## The biaxial strain in the (001) plane that gives Ba2IrO4 (I4/mmm) a chosen volume per atom

Runs with MS-B86bl in VASP determine the biaxial strain in the (001) plane at which Ba2IrO4 (I4/mmm) has a volume per atom of 16.058 Å³, within 0.030 Å³. Only the settings -1, 0, +1 and +2 % are available for this search.

A first run at 0 % returns 15.623 Å³. So far the result is too low, and stretching a crystal usually gives it more volume. The next run therefore uses +2 % and yields 16.044 Å³. With this result inside the tolerance, the search concludes after two runs.